We search 12 crystals of space group P-43m that contain carbon for a Debye temperature of 455.0 K, within 20.0 K, calculating one candidate after another with MACE-MPA-0 in MACE.

This table gives the known mean atomic mass for every candidate.

| candidate | mean atomic mass (u) |
|---|---|
| SiC7 | 14 |
| TaSi3C4 | 39 |
| SnC7 | 25 |
| GePb4C3 | 117 |
| Si3SnC4 | 31 |
| SiSn3C4 | 54 |
| Ge7C | 65 |
| Ta3SiC4 | 77 |
| GeSn4C3 | 73 |
| Sn5C3 | 79 |
| Ge5C3 | 50 |
| Si7C | 26 |

We can use what is known for crystals of space group P-43m that contain carbon. In earlier results, those with a higher mean atomic mass mostly had a lower Debye temperature, so that is how we pick. First up is TaSi3C4, which gives 554.0 K. Above the target, so a higher mean atomic mass is next: Ge5C3 with 50 u. Result: 445.4 K. The search stops with this crystal, since it is the one we were looking for.